## Determination of the biaxial strain in the (001) plane at which GaAl3N4 (Cm) attains a given band gap

Calculations with PBEsol in VASP are used to determine the biaxial strain in the (001) plane at which the band gap of GaAl3N4 (Cm) equals 3.507 eV, within 0.010 eV. It is assumed that runs are possible at -1, -0.5, 0, +0.5 and +1 % and at no other settings.

First, the calculation is carried out at 0 %. The result is 3.456 eV.

The value falls short of the target, but one run does not show which way to go. A further run at −1 % is made, and 3.537 eV is obtained.

A straight-line estimate from the last two runs gives approximately −0.63 %. The nearest possible setting, −0.5 %, is taken, and a value of 3.500 eV results.

Since this lies within the tolerance, no further run is needed.